In this example we have 13 crystals that contain oxygen and want to find one whose Young's modulus is 80 GPa, within 5 GPa. The Young's modulus is calculated for one candidate at a time, using SevenNet-l3i5 in SevenNet. We can draw on earlier calculations here, since they give the formation energy of every candidate. The table that follows summarizes them.

| candidate | formation energy (eV/atom) |
|---|---|
| ScInO3 (R-3) | -2.5282 |
| GaNO4 (P3_221) | -0.5263 |
| Ba2ZrPbO6 (Fm-3m) | -2.4742 |
| Sc4Al3GaO12 (R3) | -3.0487 |
| ZnGa2In2CuO8 (Pm) | -1.4736 |
| Mg2ZnCd3O6 (P2/m) | -1.5180 |
| LaTaGe2O8 (I-4m2) | -2.2820 |
| MgAl2O4 (spinel) | -2.9832 |
| HfTiPb2O6 (P4mm) | -2.4427 |
| ScZn2Al3O8 (Cm) | -2.6081 |
| CaHf2PbO6 (P4/mmm) | -2.8981 |
| Zn2Cd5O7 (C2/m) | -1.0660 |
| LaGa2BiO6 (P4/mmm) | -1.9705 |

To choose among the candidates, we rely on earlier results for crystals that contain oxygen. In those, a higher formation energy has mostly been accompanied by a lower Young's modulus. To get started, we calculate LaGa2BiO6 and obtain 220 GPa. Since the result is too high, the next candidate should have a higher formation energy. GaNO4, at -0.5263 eV/atom, gives 83 GPa. So this is the crystal we were looking for, with a result close enough to 80 GPa. The search took two runs.